For CuAgS2 (P2_1/c), the biaxial strain in the (001) plane giving a density of 4.93 g/cm³ within 0.01 g/cm³ is located with PBE calculations in VASP. Computations were restricted to -0.75, 0, +0.75 and +1.5 %.

Starting at 0 %, the result is 4.96 g/cm³. Because stretching a crystal usually lowers its density, a value that is too high calls for +1.5 %. This gives 4.89 g/cm³. From a straight line through the last two results, the target lies at about +0.64 %. We run at +0.75 %, the nearest setting available, and obtain 4.93 g/cm³. The target of 4.93 g/cm³ is thus met within tolerance, after three runs.